**Screening sheets that contain fluorine for a crystal with a given ionisation energy**

The task is to pick, from 8 sheets that contain fluorine, a crystal with an ionisation energy of 6.5 eV within 0.1 eV. We calculate the ionisation energy with PBE+D3(BJ) in VASP 6.6.1, one candidate at a time.

Earlier calculations give the band gap for every candidate, as listed in the following table.

| candidate | form | band gap (eV) |
|---|---|---|
| CdF2 | single layer | 3.8 |
| TiSnF8 | single layer | 3.9 |
| AgSO3F | single layer | 2.3 |
| CuAuO4F2 | single layer | 1.0 |
| BaSnF4 | 2 layers | 3.4 |
| BiSbN2F2 | single layer | 1.8 |
| AlOF | 2 layers | 5.6 |
| BiAsN2F2 | single layer | 2.3 |

In earlier results for sheets that contain fluorine, the band gap and the ionisation energy mostly rise together, those with a larger band gap having a higher ionisation energy. We follow this trend in choosing. The search opens with CdF2, whose ionisation energy is 8.9 eV. Since the result is too high, we move to BiSbN2F2, whose band gap of 1.8 eV is smaller. Its result is 6.4 eV. It matches the target of 6.5 eV, and the search stops with this crystal.